A search over magnesium vacancies for a given defect formation energy

Among 10 magnesium vacancies, I looked for one with a defect formation energy of 2.4 eV to within 0.2 eV. The calculations were done with PBEsol in VASP, one candidate at a time. Earlier calculations give the outward shift of the neighbours for every candidate, as follows:

```
candidate,crystal structure,defect,mean outward shift of neighbours (Å)
CaMg3H8,Immm,"Mg vacancy (site 2 of 2), cell of 23 atoms",-0.2
MgTe,wurtzite,"Mg vacancy, cell of 35 atoms",-0.2
MgZn,P6_3/mmc,"Mg vacancy (6-fold site), cell of 35 atoms",-0.2
MgGa2O4,R3m,"Mg vacancy (4-fold site), cell of 27 atoms",0.1
MgCdSeS,Pmm2,"Mg vacancy (site 1 of 3), cell of 23 atoms",-0.2
Mg2NCl,R-3m,"Mg vacancy, cell of 27 atoms",0.2
Mg3As2,P4_2/nmc,"Mg vacancy (site 3 of 3), cell of 39 atoms",0.0
Mg3ZnSe4,R-3m,"Mg vacancy (site 1 of 2), cell of 31 atoms",0.0
Mg2SiSnN4,I-4,"Mg vacancy (site 2 of 2), cell of 31 atoms",0.2
Mg,fcc,"Mg vacancy, cell of 35 atoms",0.0
```

What helps here is that, for magnesium vacancies, earlier results show a larger outward shift of the neighbours mostly going with a higher defect formation energy. I picked candidates on that basis. Starting with the Mg vacancy in Mg3As2, the result was 3.3 eV. Since the result is above the target, I moved to a smaller outward shift of the neighbours and took the Mg vacancy in MgTe (-0.2 Å), which gave 2.4 eV. Since that is close enough to 2.4 eV, this crystal is the one the search was meant to find, and the search ends after two runs.